# Mean nearest-neighbour distance of Sr2VO4 (I4/mmm) as a function of biaxial strain in the (100) plane

We search for the biaxial strain in the (100) plane that brings the mean nearest-neighbour distance of Sr2VO4 (I4/mmm) to 2.061 Å ± 0.001 Å, using PBEsol in VASP. Runs are restricted to -1.5, -1, -0.5 and 0 %, with no intermediate settings possible.

A first calculation at 0 % returns 2.085 Å.
The current value is too high. It is known that stretching a crystal usually moves its atoms apart. Accordingly, −0.5 % comes next and yields 2.077 Å.
A linear estimate from the last two points gives about −1.50 %. The closest setting available, −1.5 %, gives 2.061 Å.
With the result this close to 2.061 Å, within the tolerance, no further runs are needed. The search took three runs.